## The bulk modulus of crystals that contain iridium: a search for a target value

Out of 13 crystals that contain iridium, we look for a crystal whose bulk modulus comes to 108.2 GPa, allowing 5.0 GPa. Its bulk modulus is computed candidate by candidate with SevenNet-0 in SevenNet.

From earlier calculations, we know the volume per atom of each candidate. The values are collected in the table below.

```
candidate     structure  volume per atom (Å³)
Al5CoCuIrRu2         Pm                  13.1
NiIrSi2            Pmm2                  12.8
Al4CuIr            I422                  15.4
Ir3Ge            I4/mcm                  14.5
TiIrRu2O8          Pmmm                  10.9
Cu5Ir              C2/m                  12.4
SrCaIr3O8           R3m                  13.9
Sr2Ir3O8           R-3m                  14.4
Ni2IrSi6          P-3m1                  14.1
Ni4Pt3IrSi8          Pm                  13.8
TiIr3O8            Cmmm                  11.0
Co6Pd3Ir             Pm                  12.9
Mn2FeIr         Heusler                  13.0
```

Earlier results for crystals that contain iridium show that those with a larger volume per atom mostly have a lower bulk modulus. This trend guides the choice of which candidate to try next.

Taking NiIrSi2 first, we obtain 229.6 GPa. Since the value lies above the target, we turn to a crystal with a larger volume per atom, namely Al4CuIr with 15.4 Å³, and obtain 109.7 GPa. Because this result meets the target of 108.2 GPa within the tolerance, this crystal is the one the search was after.